We ask at which biaxial strain in the (0001) plane the density of NbMo3N4 (P-6m2) reaches 8.860 g/cm³, within 0.010 g/cm³, and answer with PBE calculations in VASP 6.6.1. Runs are available at -0.5, 0, +0.5 and +1 % and at no other setting.

At 0 %, the first calculation yields 8.823 g/cm³. It is known that stretching a crystal usually lowers its density. As the present result is too low, the search continues with -0.5 % and finds 8.888 g/cm³. Between -0.5 % and 0 %, two adjacent settings, the result passes through 8.860 g/cm³. Neither setting comes within the tolerance, and the search ends here. -0.5 % lies closest with 8.888 g/cm³. A straight line through both results meets the target at about -0.28 %.